For BaAl4 (I4/mmm), the maximum zone-centre phonon frequency without LO shift should reach 338 cm⁻¹, give or take 1 cm⁻¹. The setting varied is the biaxial strain in the (001) plane, and each run uses LDA in VASP. Runs are available only at the following settings: 0, +1.5, +3 and +4.5 %.

The search starts at 0 %, which gives 344 cm⁻¹. Since the first value, taken at one end of the available settings, was too high, the remaining candidates all lie on a single side. Next comes +3 %, and it gives 318 cm⁻¹.

The target lies between the results at 0 % and +3 %, so the next run is at +1.5 %, between the two. It gives 338 cm⁻¹. That falls within the tolerance, which completes the search in three runs.